# Finding the share of W replaced by Mo that gives HfWN2 (P-6m2) a target lattice parameter c

Which share of W replaced by Mo brings the lattice parameter c of HfWN2 (P-6m2) to 5.6908 Å, within 0.0090 Å? The answer is sought with PBEsol in Quantum ESPRESSO 7.5. Calculations are available only at the following settings: 0, 33.3, 66.7 and 100 %.

Starting at 33.3 %, the run gives 5.6182 Å. This is too low, and one run does not show which way to go. A second run at 66.7 % gives 5.5531 Å. Since the last step led away from the target, we turn to 0 % and obtain 5.6863 Å. After three runs, the setting 0 % gives 5.6863 Å and meets the target of 5.6908 Å.